Which of 13 crystals that contain yttrium has an effective hole mass of 0.807 mₑ, within 0.050 mₑ? We calculate the effective hole mass one candidate at a time with PBE in SIESTA. The band gap of each candidate is known from earlier calculations and is listed in the following table.

```
candidate   structure  band gap (eV)
LuYAl2O6          R32          5.279
Y2ScInN4        I-4m2          0.786
Li2YTe2F         Cmmm          0.489
YScInN3          Imm2          1.152
YAl2InN4           Pm          1.121
LaYAl2O6        P-3m1          3.388
Li2YScS4         C2/m          1.665
NaYC2O6            C2          4.584
YScAl2O6          R32          4.005
YSc4Al2N7        C2/m          0.391
LaY3Al4O12      Im-3m          2.990
YGaBN3           P3m1          1.315
YSc4B2N7           Cm          0.796
```

For crystals that contain yttrium, earlier results indicate that the effective hole mass is mostly larger where the band gap is larger, and the search made use of this.

The first calculation, for Li2YTe2F, yields 0.482 mₑ. With the result too low, the search moves to YScInN3, whose band gap of 1.152 eV is larger, and obtains 0.637 mₑ. From the last two results, a linear estimate suggests a band gap of about 1.879 eV. Among the remaining crystals, Li2YScS4 (1.665 eV) lies nearest and gives 0.814 mₑ. After three runs, Li2YScS4 gives 0.814 mₑ, which meets the target of 0.807 mₑ.